The task is to find which of 13 crystals of space group Fmmm that contain tungsten has a bulk modulus of 186.74 GPa, within 3.00 GPa. The bulk modulus is calculated for one candidate at a time, with EAM in LAMMPS.

Earlier calculations supply the volume per atom. The table gives it for every candidate.

```
candidate  volume per atom (Å³)
Ta2WMo2                  16.555
W4Mo3                    15.843
Ti3W4                    16.593
TaW4                     16.203
W5Mo2                    15.810
TiW4                     16.190
TaW6                     16.101
AlW6                     16.212
AgW4                     16.423
WMo6                     15.687
AgW6                     16.255
TiW6                     16.090
W6Mo                     15.847
```

The candidates are crystals of space group Fmmm that contain tungsten. For such crystals of space group Fmmm that contain tungsten, earlier results link a larger volume per atom with a lower bulk modulus in most cases. The choice relies on this link. W4Mo3 is calculated first. Its bulk modulus is 294.65 GPa. This lies above the target. The search moves to a larger volume per atom. The candidate is Ti3W4 (16.593 Å³), and it gives 187.97 GPa. This is the crystal sought. The search is complete.